Goal: find the pressure that gives K2TeCl6 (Fm-3m) an effective electron mass of 0.44 mₑ, to within 0.01 mₑ. Method: PBEsol in VASP. Only 0, 1, 2 and 4 GPa can be used as settings.

The first run is at 0 GPa. It gives 0.51 mₑ. The first run used the setting at one end of the range, and its value came out too high. Only settings on one side remain, so 2 GPa is next. It gives 0.44 mₑ. The result lies within the tolerance, so the search is over.